Calculations with MACE-MPA-0 in MACE 0.3.16 are used to find the biaxial strain in the (001) plane at which MnFeNi3Pt3 (P-4m2) attains a volume per atom of 13.53 Å³, to within 0.04 Å³. Runs can be carried out at -3, -1.5, 0, +1.5 and +3 %, and at no other setting.

At +3 %, the initial run gives 13.70 Å³. The value obtained so far is too high. Since stretching a crystal usually gives it more volume, the next run uses 0 %, which gives 13.34 Å³. The last two runs, joined by a straight line, point to roughly +1.6 %. At +1.5 %, the closest setting that can be used, the result is 13.52 Å³. With the result inside the tolerance, the search is complete after three runs.